Tuning the volume per atom of SrGaSiH (P3m1) by biaxial strain in the (0001) plane

We ask at which biaxial strain in the (0001) plane the volume per atom of SrGaSiH (P3m1) reaches 18.03 Å³, within 0.04 Å³, and answer with PBEsol calculations in GPAW 26.7.0. Runs are available at -2, -1, 0, +1 and +2 % and at no other setting.

At 0 %, the first calculation yields 18.27 Å³. The value so far is too high. Since stretching a crystal usually gives it more volume, the search moves to -1 %, which gives 18.05 Å³. This is within the tolerance, so the search ends.